Finding the pressure at which FePt3 (P4/mmm) has a desired lattice parameter a

To establish the pressure at which the lattice parameter a of FePt3 (P4/mmm) equaled 3.8375 Å to within 0.0010 Å, a series of PBEsol calculations was run in VASP. Only the settings 0, 1.5, 3, 4.5 and 6 GPa were available for the calculations.

The starting point was 4.5 GPa, with a result of 3.8444 Å.

The next step followed from the fact that pressure usually shortens the lattice parameters. Given that the value so far was too high, 6 GPa was evaluated and produced 3.8375 Å. The result was accordingly accepted as matching the target of 3.8375 Å, and the search was stopped.